This section describes a search: at which pressure does the mean nearest-neighbour distance of TiNiSi2Ge2 (C2) come to 2.48 Å, within 0.01 Å? The calculations were done with PBEsol, using VASP 6.6.1. We can run the calculation at 0, 5, 10 and 20 GPa, and at no other setting.

Our starting point is 5 GPa, which gives 2.54 Å. The result so far is too high, and pressure usually brings the atoms closer together. On that basis the search continues with 20 GPa, which returns 2.48 Å. With this result inside the tolerance, the search is complete. It took two runs in total.